Here the question is which of 13 films with (110) faces that contain sulfur reaches a surface energy of 0.46 J/m², give or take 0.03 J/m². The surface energy is computed for one candidate at a time, with r2SCAN in VASP 6.6.1. The mean nearest-neighbour distance of each candidate is known from earlier calculations and is listed in the table below.

| candidate | crystal structure | film | mean nearest-neighbour distance (Å) |
|---|---|---|---|
| TiSnS4(110) | Imma | 10.0 Å | 2.383 |
| SnSeS(110) | Imma | 10.6 Å | 2.571 |
| Cd3SeS2(110) | Cmc2_1 | 6.3 Å | 2.511 |
| Ga2SeS(110) | Pmn2_1 | 10.4 Å | 2.330 |
| ReMoTe2S2(110) | Imm2 | 15.0 Å | 2.477 |
| Ga2GeS(110) | I-42d | 7.9 Å | 2.393 |
| ZrSnS4(110) | Imma | 5.1 Å | 2.394 |
| Mg2SeS(110) | P4/mmm | 13.3 Å | 2.606 |
| PbS(110) | rock salt | 12.5 Å | 2.760 |
| InAgS2(110) | I-42d | 6.3 Å | 2.432 |
| LaSO(110) | Cmce | 5.4 Å | 2.152 |
| Pb2SeS(110) | P4/mmm | 12.0 Å | 2.772 |
| Ba2MgSO6(110) | Fm-3m | 11.0 Å | 1.944 |

The choice is guided by earlier results for films with (110) faces that contain sulfur, in which a larger mean nearest-neighbour distance mostly goes with a lower surface energy.

The first candidate is SnSeS(110), and its surface energy comes out as 0.33 J/m².

The result is too low. Going to a smaller mean nearest-neighbour distance leads us to ReMoTe2S2(110) (mean nearest-neighbour distance 2.477 Å), with a result of 0.46 J/m².

That is within the tolerance, so the search ends with this crystal.